The task is to find which of 12 crystals of two elements comes to a density of 5.426 g/cm³, allowing 0.300 g/cm³. The candidates are calculated with PBEsol in the unnamed code, one at a time. Each candidate's mean atomic mass is known in advance and appears in the table below.

```
candidate           mean atomic mass (u)
Ga3Se (Cu3Au type)                    72
ZrO2 (I4/mmm)                         41
ZrSi (Cmcm)                           60
B4C (Cm)                              11
TiW (Cmmm)                           116
PtSe2 (CdI2 type)                    118
Cu3Pd (Cu3Au type)                    74
MgO2 (I4/mmm)                         19
Zr5Al4 (P6_3/mcm)                     63
MnSb (zinc blende)                    88
InSe2 (P4/nmm)                        91
LiCl (P6_3mc)                         21
```

Previous results for crystals of two elements indicate that the density is mostly higher where the mean atomic mass is higher. This relation guided the search.

1. The first candidate is Ga3Se, and its density comes out as 6.031 g/cm³.
2. This is too high, so the next candidate has a lower mean atomic mass: Zr5Al4, with 63 u. It gives 5.379 g/cm³.

Since this lies within the tolerance, this crystal is the one being searched for.